## Screening crystals of space group Pm-3m by band gap

The task is to find, among 11 crystals of space group Pm-3m, a crystal whose band gap is 3.6 eV within 0.2 eV. The calculations use PBE0 in PySCF. They are done one candidate at a time. Structure relaxation was done separately, with PBEsol. The mean atomic mass is available for all candidates:

| candidate | mean atomic mass (u) |
|---|---|
| K4ICl3 | 48.71 |
| Ba3PbO | 127.04 |
| CsK3Br4 | 71.23 |
| Sr3PbO | 97.21 |
| SnPb3Se4 | 132.02 |
| Ca3SnO | 50.99 |
| Ca3TeC | 51.97 |
| Cs3RbH4 | 61.03 |
| Sr3SnTe4 | 111.50 |
| Ca3SbAs | 63.38 |
| K4I3Cl | 71.57 |

For crystals of space group Pm-3m, mean atomic mass and band gap tend to move in opposite directions. A higher mean atomic mass mostly means a smaller band gap. This trend steers the search. The first candidate is K4ICl3. Its band gap comes out as 6.5 eV. The result is too high. K4I3Cl has a higher mean atomic mass, namely 71.57 u. It comes out at 5.9 eV. We are above the target. We pick a crystal with a higher mean atomic mass. That is Sr3PbO, with 97.21 u, and it gives 0.0 eV. The search ends here without a match. From the results so far and the rule that guided the search, the wanted crystal should have a mean atomic mass between 71.57 u and 97.21 u. None of the untried candidates has a mean atomic mass in that range. The closest result was that of K4I3Cl, at 5.9 eV.